## Finding a target minimum direct gap among crystals that contain phosphorus

To find a crystal with a minimum direct gap of 5.8 eV, within 0.1 eV, candidates from a set of 13 crystals that contain phosphorus are calculated one by one. The calculations use PBEsol in the unnamed plane-wave code. Previous calculations provide the formation energy of each candidate. They are summarised in the table below.

| candidate | structure | formation energy (eV/atom) |
|---|---|---|
| CdGeP2 | I-42d | -0.1002 |
| Al3P2N | Cmc2_1 | -0.7802 |
| Sr3P2O8 | R-3m | -2.9894 |
| Al7As6P | R3 | -0.4571 |
| GaIn4P5 | R3m | -0.2273 |
| NaZnP | P4/nmm | -0.4101 |
| AlGa3P4 | P3m1 | -0.4429 |
| Al2GaInSbP3 | P1 | -0.3114 |
| Ga7As3P4 | R3 | -0.3659 |
| Si3P4 | P31c | -0.0233 |
| CuAu2PS4 | I-4 | -0.0965 |
| B3Sb2P | P3m1 | 0.2284 |
| CaPCN | R3m | -0.3990 |

Within crystals that contain phosphorus, previous results show an opposite trend between the two properties: as the formation energy increases, the minimum direct gap mostly decreases. The next candidate is chosen with this in mind.

For the first candidate, Al3P2N, the calculation gives 2.0 eV. To bring the result up, the search picks a crystal with a lower formation energy: Sr3P2O8 (-2.9894 eV/atom). It gives 5.8 eV. The target is met by Sr3P2O8, with a result of 5.8 eV. This took two runs.